The density of AlGaSbAs (R3m) as a function of strain along [0001] under uniaxial stress

The question here is which strain along [0001] under uniaxial stress gives AlGaSbAs (R3m) a density of 4.51 g/cm³, within 0.01 g/cm³, and we settled it with PET-OMat-S calculations in UPET 0.3.1. The available runs are restricted to -2, -1, 0, +1 and +2 %, and intermediate settings were not computed.

A first calculation at 0 % yields 4.56 g/cm³.

The value so far is too high, and since stretching a crystal usually lowers its density, the next run moved to +1 %, which gave 4.54 g/cm³.

From a straight line through the two latest points, the target should lie at about +2.5 %. The closest setting, +2 %, gives 4.51 g/cm³.

This lies within the tolerance around the target of 4.51 g/cm³, so the search ends after three runs.